# Finding the strain along [11-20] under uniaxial stress at which SnC (P6_3mc) reaches a target uniaxial stress

We determine at what strain along [11-20] under uniaxial stress the uniaxial stress of SnC (P6_3mc) comes to 1.935 GPa within a tolerance of 0.400 GPa. The calculations are carried out with optB88-vdW in CP2K 2026.2. Only the settings -1.6, -0.8, +0.8 and +1.6 % are admissible in the runs, which means that the search proceeds over these values alone.

Starting at -1.6 %, we obtain -3.731 GPa. As the current result is too low and more stretching needs more tensile stress, the search continues on the side this indicates, with -0.8 %. That run gives -1.818 GPa. A linear estimate based on the two latest runs puts the target near +0.77 %. Running at +0.8 %, the nearest available setting, we obtain 1.726 GPa. The target of 1.935 GPa is thus met within the tolerance, which concludes the search.